## Search for the pressure that sets the density of Fe7NiB4 (Amm2)

This section searches for the pressure that gives Fe7NiB4 (Amm2) a density of 7.745 g/cm³, with a tolerance of 0.020 g/cm³. All runs use PET-OMat-S, as implemented in UPET 0.3.1. Calculations are available only at 0, 2.5, 5 and 10 GPa.

A first calculation at 0 GPa gives 7.571 g/cm³.

Given that pressure raises the density and that the present value is too low, the next run uses 5 GPa. Its result is 7.732 g/cm³. The target value 7.745 g/cm³ is reached within the tolerance, which ends the search.